At which strain along [11-20] under uniaxial stress does the minimum direct gap of AlGa6P7 (R3m) equal 1.59 eV, within 0.01 eV? The question is answered by PBE calculations in CP2K 2026.2. Calculations can be carried out only at the following settings: 0, +1, +2 and +3 %.

Starting at +2 %, the calculation gives 1.42 eV. With the value too low and the trend unknown, the next run is placed at +1 %, giving 1.51 eV. A straight line through the last two runs reaches the target at about +0.1 %. The nearest available setting, 0 %, gives 1.59 eV. As this is within the tolerance of the target value, no further runs were made. The search required three runs.